# Locating the share of Ti replaced by Ge that yields a desired maximum zone-centre vibration frequency for TiO2 (P6_222)

This section locates the share of Ti replaced by Ge at which the calculated maximum zone-centre vibration frequency of TiO2 (P6_222) equals 968.7 cm⁻¹, within 0.6 cm⁻¹. All runs use PBE in VASP. Runs can be carried out only at 0, 33.3, 66.7 and 100 %, with no intermediate settings.

A first calculation at 66.7 % returns 969.8 cm⁻¹. The value is too high. To learn which way to move, a second run at 0 % is made, giving 952.9 cm⁻¹. As the target falls between the values at 0 % and 66.7 %, we try 33.3 %, which gives 968.3 cm⁻¹. This meets the target: at 33.3 %, the result is 968.3 cm⁻¹, after three runs. Between the runs, the exact value of 968.7 cm⁻¹ corresponds to about 42.2 %.